Question: at which strain along [110] under uniaxial stress does the mean nearest-neighbour distance of SiC (zinc blende) reach 1.875 Å, within 0.002 Å? Answered by calculations with PBE+D3(BJ) in CP2K 2026.2. Available settings for the runs: -2, -1, 0, +1 and +2 %. No other values can be run.

The first calculation, at 0 %, yields 1.880 Å. Current value: too high. Since stretching a crystal usually moves its atoms apart, the next setting is -1 %. Result: 1.872 Å. -1 % and 0 % are adjacent settings. The target 1.875 Å lies between their results, but neither is within tolerance. Closest: -1 %, with 1.872 Å. Linear interpolation between the two reaches the target at about -0.6 %.